Target: an ionisation energy of 5.39 eV, within 0.02 eV, among 9 films with (010) faces that contain phosphorus. Candidates were calculated one by one with PBEsol in VASP.

For each candidate, the mean nearest-neighbour distance from earlier calculations is as follows:

| candidate | crystal structure | film | mean nearest-neighbour distance (Å) |
|---|---|---|---|
| Ga4Sb2AsP(010) | Cm | 4.1 Å | 2.41 |
| AlGaInP3(010) | Imm2 | 7.9 Å | 2.37 |
| Sb4AsPS4(010) | Cm | 5.9 Å | 2.39 |
| Al4AsP3(010) | Cm | 3.9 Å | 2.31 |
| Ga2In2As3P(010) | Cm | 6.2 Å | 2.46 |
| AlGa2As2P(010) | Imm2 | 4.0 Å | 2.35 |
| Al2GaP3(010) | Imm2 | 11.6 Å | 2.35 |
| Al5SbAs2P2(010) | Imm2 | 4.0 Å | 2.38 |
| GaIn4AsP4(010) | Cm | 6.2 Å | 2.47 |

For films with (010) faces that contain phosphorus, earlier results show that a larger mean nearest-neighbour distance mostly goes with a lower ionisation energy. The choice of candidate follows this.

We began with Al5SbAs2P2(010), which gives 4.94 eV. The result is below the target, so we moved to Al4AsP3(010), whose mean nearest-neighbour distance is smaller at 2.31 Å. It gives 5.94 eV. That is too high, so next is a crystal with a larger mean nearest-neighbour distance: AlGaInP3(010), at 2.37 Å. It gives 5.38 eV. This crystal matches the target of 5.39 eV, and the search stops.